### Strain along the line at right angles to a shortest lattice vector under uniaxial stress as a handle on the band gap of BNO2 (single layer)

Here's the question: at which strain along the line at right angles to a shortest lattice vector under uniaxial stress does the band gap of BNO2 (single layer) reach 0.227 eV, to within 0.005 eV? We answer it with PBEsol calculations in VASP. Before guessing, remember that the setting can only be -1, -0.5, 0, +0.5 and +1 %, because those are the runs we are able to do.

Starting with 0 %, the result is 0.249 eV.

Too high, then. With a single point there's no telling which direction helps, so we try −1 % and get 0.198 eV.

From a linear estimate based on the last two runs, the target should be near −0.43 %, so the next run is at −0.5 %, the nearest available, giving 0.224 eV.

That is within the tolerance, so we stop.